# Control of the uniaxial stress of Pd3Bi2Se2 (C2/m) by strain along [001] under uniaxial stress

We determine, with PBEsol in VASP, the strain along [001] under uniaxial stress at which Pd3Bi2Se2 (C2/m) attains a uniaxial stress of -0.389 GPa to within 0.070 GPa. The accessible settings are restricted to -1.5, -0.75, +0.75 and +1.5 %.

We begin at +0.75 % and obtain 0.327 GPa.

The value is too high. Since more stretching needs more tensile stress, the next setting is -0.75 %, which gives -0.343 GPa.

This satisfies the tolerance, and the search is complete after two runs.